## Finding a crystal of a chosen lattice parameter a among crystals of space group P3m1

Which of 10 crystals of space group P3m1 has a lattice parameter a of 4.389 Å, within 0.040 Å? Candidates are calculated one after another with vdW-DF3-opt2, run in Quantum ESPRESSO.

The candidates, with their known mean atomic mass:

| candidate | mean atomic mass (u) |
|---|---|
| Al3Ga2InP6 | 43.42 |
| Al3Ga2InSb6 | 88.81 |
| AlGaSbP | 62.36 |
| TiNb2SiC4 | 38.73 |
| TiTaMoC3 | 60.13 |
| TiTaNb2C4 | 57.83 |
| AlGaBiP | 84.16 |
| Ga2In4As3N3 | 72.13 |
| Ga2In4Sb3As3 | 99.06 |
| TiNb2GeC4 | 44.29 |

Earlier results for crystals of space group P3m1 show that those with a higher mean atomic mass mostly have a larger lattice parameter a. This was used to guide the choice.

A first calculation, for AlGaBiP, gives 4.152 Å. Too low. Next comes Ga2In4Sb3As3, whose mean atomic mass is higher (99.06 u). Result: 4.401 Å. This crystal matches the target, so the search is stopped. Total: two runs.